The question for FeCoMo4B4 (P4/m) is at which biaxial strain in the (110) plane its maximum atomic spin moment reaches 1.865 μB, within 0.006 μB. We answer it with PBE calculations in VASP 6.6.1. The calculations can be done at -2, -1, 0, +1 and +2 % and at no other settings.

The first run, at +2 %, gives 1.889 μB.

The first run already used the setting at the end of the range, and its value came out too high. Only settings on one side remain, so the next run used 0 %, which gave 1.837 μB.

Taking a straight line through the last two runs, we expect the target near +1.1 %. The run at +1 %, the nearest setting available, gives 1.863 μB.

The value is within the tolerance, and we stopped the search at this point, after three runs in total.

All runs mentioned above appear in the table below, in the same order in which they were made.

| strain (%) | max. spin moment of an atom (μB) |
|---|---|
| 2 | 1.889 |
| 0 | 1.837 |
| 1 | 1.863 |